The aim is to establish the uniaxial strain along z for which the energy above the undeformed crystal of MgTe (wurtzite) lies within 0.2 meV/atom of 2.0 meV/atom. To this end, runs at several settings were made with PBEsol in the unnamed code. Calculations can be performed only at the following settings: +0.6, +1.2, +1.8, +2.4 and +3 %.

Starting at +0.6 %, one obtains 0.2 meV/atom. The value obtained so far is too low. Since the energy rises as the crystal is deformed further, the next run is made at +1.2 %, which gives 0.9 meV/atom.

The direction was right, the distance too small. A run at +1.8 %, beyond the last setting, gives 1.9 meV/atom. This result agrees with the target of 2.0 meV/atom within the tolerance, and the search ends after three runs.